Goal: find which of 11 elemental crystals has an elastic constant C12 of 85 GPa, within 9 GPa. We calculate the elastic constant C12 one candidate at a time with PBEsol in the unnamed code.

Below is the mean nearest-neighbour distance per candidate, as found in earlier calculations.

| candidate | mean nearest-neighbour distance (Å) |
|---|---|
| Mn (fcc) | 2.45 |
| Cs (bcc) | 5.20 |
| C (I4/mmm) | 1.52 |
| Na (hcp) | 3.71 |
| Ge (diamond) | 2.46 |
| Lu (hcp) | 3.33 |
| Ag (P6_3/mmc) | 2.85 |
| Ba (bcc) | 4.23 |
| C (P6_3/mmc) | 1.53 |
| C (diamond) | 1.54 |
| Os (hcp) | 2.67 |

Earlier results for elemental crystals show that those with a larger mean nearest-neighbour distance mostly have a lower elastic constant C12, which helps pick the next candidate.

1. First candidate: Na, with an elastic constant C12 of 8 GPa.
2. That falls short. Trying a smaller mean nearest-neighbour distance with Os (2.67 Å) gives 244 GPa.
3. Going by a linear estimate, the target sits at a mean nearest-neighbour distance of about 3.37 Å. We ran Lu (3.33 Å), the closest left, and got 29 GPa.
4. The linear estimate points to a mean nearest-neighbour distance of about 3.16 Å. Closest among the rest is Ag, with 2.85 Å. Result: 103 GPa.

Search closed after four runs without a hit. Going by the results so far and the rule we used to steer the search, the crystal we want should have a mean nearest-neighbour distance between 2.85 Å and 3.33 Å, but none of the remaining candidates falls in that window. The closest was Ag, at 103 GPa.